### Finding a crystal with a chosen formation energy among crystals of space group Ama2

Which of 11 crystals of space group Ama2 has a formation energy of -0.314 eV/atom, within 0.020 eV/atom? To find out, we calculate the formation energy of one candidate after another with PBEsol in VASP.

The following table lists the mean nearest-neighbour distance of each candidate, taken from earlier calculations.

| candidate | mean nearest-neighbour distance (Å) |
|---|---|
| CdAg2SnTe2Se2 | 2.651 |
| MgAg2GeS4 | 2.321 |
| Cu2AuSn | 2.623 |
| AlGaInBiSb4 | 2.744 |
| SiGe | 2.378 |
| Al2CdTe2Se2 | 2.508 |
| Mn2FeGe | 2.466 |
| GaInHgTe4 | 2.701 |
| Ga4As2PN | 2.148 |
| Mg2AlAgS4 | 2.325 |
| ReW2Mo | 2.564 |

Among crystals of space group Ama2, a larger mean nearest-neighbour distance has mostly gone together with a higher formation energy in earlier results. The search uses this as a guide. For Cu2AuSn, the first crystal calculated, the result is -0.029 eV/atom. Since the value is too high, the next candidate is Mn2FeGe, with a smaller mean nearest-neighbour distance of 2.466 Å. Its result is -0.122 eV/atom. To bring the value down, we go to a smaller mean nearest-neighbour distance. The candidate SiGe, at 2.378 Å, gives 0.014 eV/atom. For SiGe the value moved the wrong way, which shows that the mean nearest-neighbour distance is not the only factor. The search continues from here. Since the value is too high, the next candidate is Ga4As2PN, with a smaller mean nearest-neighbour distance of 2.148 Å. Its result is -0.303 eV/atom. This crystal therefore meets the requirement, which completes the search.